Which of 12 crystals of three elements has an elastic constant C33 of 102 GPa, within 10 GPa? The elastic constant C33 is calculated with SevenNet-l3i5 in SevenNet 0.13.0 for one candidate at a time.

Earlier calculations give the volume per atom of each candidate, listed in the following table.

| candidate | volume per atom (Å³) |
|---|---|
| Hf3Zn2Au (P-3m1) | 18.883 |
| Cd2Sn2C3 (R3m) | 16.968 |
| VWN2 (P4/mmm) | 9.648 |
| Ti6NO (P-31c) | 13.909 |
| Ru4GeSn3 (R3) | 17.151 |
| Hg4TeSe3 (P3m1) | 32.474 |
| Zn5CuO6 (P-4m2) | 12.298 |
| Ni3RuSi8 (P4/mmm) | 13.783 |
| Sc2InN3 (P-3m1) | 12.033 |
| AlGa2N3 (I-4m2) | 11.361 |
| ZrWN (P4/nmm) | 14.473 |
| Al4NiRu (R-3m) | 16.004 |

Within crystals of three elements, earlier results link a larger volume per atom to a smaller value of elastic constant C33 in most cases. The candidates are chosen accordingly.

The calculation for Ru4GeSn3, taken first, yields 228 GPa.

The result lies above the target. The search therefore moves to Hf3Zn2Au, whose volume per atom is larger at 18.883 Å³, and obtains 191 GPa.

This result is too high, so the next candidate has a larger volume per atom: Hg4TeSe3, with 32.474 Å³. It gives 63 GPa.

After three runs, the search is closed without a result. The rule used to guide it, combined with the values found, requires a volume per atom between 18.883 Å³ and 32.474 Å³, and none of the candidates not yet tried lies in that range. Of the crystals computed, Hg4TeSe3 came closest, with 63 GPa.